## Selection of a crystal by effective hole mass among crystals of three elements

To identify a crystal with an effective hole mass of 0.118 mₑ (tolerance 0.020 mₑ) among 10 crystals of three elements, candidates were calculated sequentially with LDA in CP2K. All calculations used geometries relaxed beforehand with PBE.

Values of band gap for each candidate, from earlier calculations, are listed below.

| candidate | structure | band gap (eV) |
|---|---|---|
| MgZn2O3 | Cm | 1.3 |
| Al4GaSb5 | Cm | 0.8 |
| Si3Ge3N8 | Pm | 3.2 |
| MgMnS2 | C2/m | 0.9 |
| Tl3ICl2 | P-6m2 | 1.9 |
| Cu3Ag3N2 | P-4m2 | 0.5 |
| ZnCd5Se6 | R3 | 0.3 |
| YGa2N3 | P-3m1 | 0.9 |
| Cs4Sb3P3 | Cm | 0.4 |
| Al7As5P2 | R3m | 1.4 |

In earlier results for crystals of three elements, band gap and effective hole mass mostly increase together. Candidates are chosen accordingly.

The search starts with MgZn2O3, which gives 0.677 mₑ. Since the value is above the target, ZnCd5Se6 is chosen next for its smaller band gap of 0.3 eV. It yields 0.109 mₑ. With this result the target of 0.118 mₑ is met. This is the crystal sought.